Which of 13 crystals of space group C2/m had a minimum direct gap of 2.929 eV, to within 0.200 eV, was determined by calculating one candidate at a time with r2SCAN in the unnamed code.

The formation energy of each candidate was known from earlier calculations and is listed in the table below.

```
candidate  formation energy (eV/atom)
Sn2Te5                        -0.0969
Pb3Se2S                       -0.6798
Sr4AlSbO8                     -2.8556
Mg4Zn3O7                      -2.3588
ScInN2                        -1.0206
TaCd2N3                       -0.2845
InAlN2                        -0.4605
HfCu2Se3                      -0.8571
Si3GeO8                       -2.5975
Mg4ZrHfO8                     -3.2413
Mg3Zn2O5                      -2.3984
Ga2O3                         -2.0876
MgZn4O5                       -1.8200
```

Among crystals of space group C2/m, a higher formation energy had mostly gone with a smaller minimum direct gap in earlier results, and the candidates were chosen accordingly. TaCd2N3 was calculated first and gave 1.571 eV. The result fell short of the target, and HfCu2Se3, whose formation energy was -0.8571 eV/atom, was chosen for its lower formation energy. It gave 0.808 eV. HfCu2Se3 did not follow the expected trend. Its result lay further from the target, showing that more than the formation energy mattered, and the search continued from there. A result that low called for a lower formation energy. The next candidate, Mg4Zn3O7, with a formation energy of -2.3588 eV/atom, gave 3.679 eV. A linear estimate from the last two results placed the target near a formation energy of -1.9665 eV/atom. The closest remaining candidate was Ga2O3, at -2.0876 eV/atom, which gave 3.052 eV. This crystal was the one sought, and no further candidates were examined.